We search 14 crystals that contain aluminium for a bulk modulus of 253.91 GPa, allowing 7.00 GPa. The bulk modulus of each candidate is computed separately with PBEsol in Quantum ESPRESSO.

Earlier calculations already provide the volume per atom for every candidate, listed here.

| candidate | structure | volume per atom (Å³) |
|---|---|---|
| Al4AsP3 | P3m1 | 21.01 |
| Al2AsP | R3m | 21.60 |
| Al2PN | P3m1 | 14.94 |
| La6AlInN2 | Fm-3m | 25.64 |
| Sc2AlInN4 | P4/mmm | 10.98 |
| CaAl2Si2 | P-3m1 | 20.57 |
| AlPb3 | Cu3Au type | 27.49 |
| Al5W | P6_322 | 15.11 |
| ScAl5N6 | C2/m | 8.80 |
| Al3In | Cu3Au type | 18.63 |
| AlRh7 | Fm-3m | 13.50 |
| Al3Pt5 | Cmmm | 14.38 |
| Al3NiCu2 | P4/mmm | 12.43 |
| AlGa2N3 | P-3m1 | 9.04 |

In earlier results for crystals that contain aluminium, the volume per atom and the bulk modulus mostly moved in opposite directions, with a larger volume per atom matching a lower bulk modulus. This informs which candidate comes next. The first result, for Al3In, is 65.14 GPa. To raise the value, the next candidate has a smaller volume per atom. This is ScAl5N6 at 8.80 Å³, giving 250.35 GPa. With this, the crystal that was looked for is found.